# Search for a target maximum zone-centre phonon frequency without LO shift among crystals of space group Amm2

Calculations with MACE-MPA-0 in MACE 0.3.16 are used to find which of 14 crystals of space group Amm2 has a maximum zone-centre phonon frequency without LO shift of 549.10 cm⁻¹ to within 20.00 cm⁻¹, treating one candidate at a time.

The volume per atom of each candidate is known from earlier calculations and is listed below.

| candidate | volume per atom (Å³) |
|---|---|
| ZrTiFe2H2 | 10.4 |
| NiPdGe | 13.9 |
| RbKTa2O6 | 13.4 |
| ScNbPb2O6 | 14.5 |
| Al3NiCuRu | 13.3 |
| Ta2VCN2 | 11.1 |
| Pd5PtGe3 | 15.6 |
| Ta2Ag2P3Cl3 | 19.5 |
| KYHf2O6 | 14.0 |
| NiIrSi | 12.9 |
| Zr2ZnNi2Ge | 15.3 |
| MgCu3O4 | 12.4 |
| GaIn3SbAs3 | 29.9 |
| CaTi2SnO6 | 13.5 |

Earlier results show a trend for crystals of space group Amm2: those with a larger volume per atom mostly have a lower maximum zone-centre phonon frequency without LO shift. Candidates are chosen with this in mind.

The first crystal taken up is ZrTiFe2H2, and its maximum zone-centre phonon frequency without LO shift is found to be 1183.67 cm⁻¹. As the value is too high, a candidate with a larger volume per atom is selected, namely Pd5PtGe3, with 15.6 Å³. Its result is 231.52 cm⁻¹. From the last two results, a straight line gives a volume per atom of about 13.9 Å³ as the estimate for the target. The candidate closest to it among those remaining is NiPdGe (13.9 Å³), for which the calculation gives 274.72 cm⁻¹. To bring the result up, a candidate with a smaller volume per atom is needed. The next calculation is for MgCu3O4, with a volume per atom of 12.4 Å³, and gives 559.68 cm⁻¹. This crystal is therefore the one sought, and the search ends here.